Calculations with PET-OMAD-S in UPET were run on 13 crystals that contain tellurium, one at a time, to find one whose Young's modulus reached 32.52 GPa within 2.00 GPa.

The table below records the volume per atom of the candidates, taken from earlier calculations.

| candidate | structure | volume per atom (Å³) |
|---|---|---|
| NaLi3Te2 | Pn-3m | 25.2 |
| InTlTe2 | I4/mcm | 31.5 |
| Li8TeS3 | Pm-3m | 16.8 |
| MgCd3Te4 | Cm | 34.0 |
| Zn3PbTeSe2S | Pm | 26.1 |
| Zn3CdTe2SeS | Cm | 25.6 |
| SrHfSb2Te2 | P4mm | 27.5 |
| Zn2TeSe | P-4m2 | 25.1 |
| Mg5TeS4 | I4/m | 19.1 |
| Zn6Te2SeS3 | P31m | 22.5 |
| AgHgTeI | Pmma | 33.9 |
| Cd6TeSe5 | R3 | 29.1 |
| SnPb4TeSe4 | R3m | 29.0 |

Guide for the choice: in earlier results for crystals that contain tellurium, those with a larger volume per atom mostly had a lower Young's modulus. The first crystal calculated was AgHgTeI, with a result of 17.54 GPa. Result too low. Moved to a smaller volume per atom with InTlTe2 (31.5 Å³): 32.81 GPa. The value fell within the tolerance, so the search ended with this crystal.